Which of the crystals that contain nitrogen has the band gap we want

Which of 13 crystals that contain nitrogen has a band gap of 1.43 eV, within 0.20 eV? To find out, we run LDA calculations in GPAW, one candidate per run. One thing to keep in mind is that the structures were relaxed beforehand with a different method, HSE06. Each candidate comes with a known mean atomic mass:

```
candidate         mean atomic mass (u)
ZnSiN2 (Pna2_1)                  30.37
AlN (rock salt)                  20.49
Cu2AgC3S3N3 (Cm)                 34.10
Ga3AsN2 (Cmc2_1)                 52.02
Sc5GaN6 (C2/m)                   31.55
MgWN2 (P6_3/mmc)                 59.04
Mg2PN3 (Cmc2_1)                  20.27
AlB2N3 (P-4m2)                   15.10
ScAlN2 (P4/mmm)                  24.99
BaNbNO2 (P4mm)                   55.25
LuYN2 (P-3m1)                    72.97
SiC2N4 (Pn-3m)                   15.45
CdCN2 (R-3m)                     38.11
```

Earlier results for crystals that contain nitrogen show that those with a higher mean atomic mass mostly have a smaller band gap, so we use that to choose. The first candidate is AlN, and it gives 4.47 eV. That is too high, so a crystal with a higher mean atomic mass comes next: MgWN2, with a mean atomic mass of 59.04 u. It gives 1.03 eV. If the change between the last two results were linear, the target would sit at a mean atomic mass of about 54.56 u. Among those left, BaNbNO2 is closest at 55.25 u. It gives 1.40 eV. Here we have it: this crystal is the one we wanted.